Finding a suitable longitudinal speed of sound among crystals that contain magnesium

The question was which of 9 crystals that contain magnesium would reach a longitudinal speed of sound of 3.6 km/s, to within 0.1 km/s. To answer it, the longitudinal speed of sound was calculated for one candidate after another with PET-OMat-S, using UPET. For all candidates, the mean atomic mass was already available, as shown in the table.

```
candidate   structure  mean atomic mass (u)
Mg4CdSe3S2      I-4m2                    51
Y2MgNiCu         Cmmm                    65
MgSnO3            R-3                    38
MgCo3O4          Amm2                    33
Mg2Hg2Te3S       Pmm2                   108
MgO          wurtzite                    20
MgCdCu2O4         R3m                    41
Mg4TiSiO8        P3m1                    22
Mg2ZnCdO4        R-3m                    36
```

Earlier results for crystals that contain magnesium showed that those with a higher mean atomic mass mostly had a lower longitudinal speed of sound, and this was used to guide the choice of candidates. First, MgSnO3 was calculated, giving a longitudinal speed of sound of 6.6 km/s. The value was too high. The next candidate therefore had a higher mean atomic mass: Mg2Hg2Te3S, with 108 u, which gave 3.2 km/s. Since the result was below the target, I moved to a lower mean atomic mass and took Mg4CdSe3S2 (51 u). This gave 4.6 km/s. Because the result was too high, the search turned to a higher mean atomic mass. Y2MgNiCu, with a mean atomic mass of 65 u, gave 4.3 km/s. The search was stopped because no untried candidate had a mean atomic mass between 65 u and 108 u, which was the range where the results and the search rule placed the wanted crystal. The nearest value found was 3.2 km/s, for Mg2Hg2Te3S.